Searching crystals that contain fluorine for a given minimum direct gap

Among 9 crystals that contain fluorine, one with a minimum direct gap of 6.290 eV is sought, within 0.100 eV. The minimum direct gap comes from LDA runs in GPAW 26.7.0, one candidate after the other. The structures used here are PBE relaxations.

For every candidate the mean atomic mass is known in advance:

| candidate | mean atomic mass (u) |
|---|---|
| Ba2MgF6 (P-3m1) | 45.9 |
| Li2NbOF5 (P3_1) | 24.2 |
| PbF2 (Pnma) | 81.7 |
| MgF2 (rutile) | 20.8 |
| NaInF4 (R-3m) | 35.6 |
| MgF2 (Pa-3) | 20.8 |
| RbBe2BO3F2 (R32) | 22.3 |
| ScCuF4 (R-3m) | 30.7 |
| BiF3 (Fm-3m) | 66.5 |

Earlier results for crystals that contain fluorine suggest that a higher mean atomic mass usually comes with a smaller minimum direct gap. The search uses this.

First: NaInF4. Result: 3.953 eV. Below the target. MgF2 (rutile) has a lower mean atomic mass, 20.8 u, and gives 6.390 eV. The result lies within the tolerance, so this is the crystal being sought.